Finding the strain along [11-20] under uniaxial stress that gives GaIn5N6 (P3m1) the right mean nearest-neighbour distance

Calculations with PET-OMat-S in UPET 0.3.1 are used to track down the strain along [11-20] under uniaxial stress at which the mean nearest-neighbour distance of GaIn5N6 (P3m1) comes to 2.122 Å, allowing a margin of 0.001 Å. Runs are available at -3, -2, -1 and 0 % and at no other settings.

A first calculation at -2 % yields 2.119 Å. So far the result is too low. Physics offers a guide here: stretching a crystal usually moves its atoms apart. Following that hint, the next run uses 0 % and yields 2.126 Å. On a linear estimate, the target lies at about -1.1 %. The nearest setting that can be used is -1 %, and it gives 2.122 Å. With 2.122 Å at -1 %, the target is met, and the search ends after three runs.